On the thickness of a film with (010) faces required for a given mean nearest-neighbour distance of Ni2Pd3PtSi3 (Amm2)

Calculations with MACE-MPA-0, performed in MACE 0.3.16, are used to determine the thickness of a film with (010) faces at which Ni2Pd3PtSi3 (Amm2) attains a mean nearest-neighbour distance of 2.337 Å, to within 0.001 Å. The set of settings at which calculations were possible is limited to 5.3, 10.6, 15.8 and 21.1 Å.

A first run is made at 21.1 Å, giving 2.365 Å.
A value that is too high at an extreme setting leaves only one direction open. Accordingly, 15.8 Å was examined next, and it gave 2.361 Å.
The direction was correct but the step too small. A further run at 5.3 Å yields 2.337 Å.
With this result inside the tolerance, the search is complete after three runs.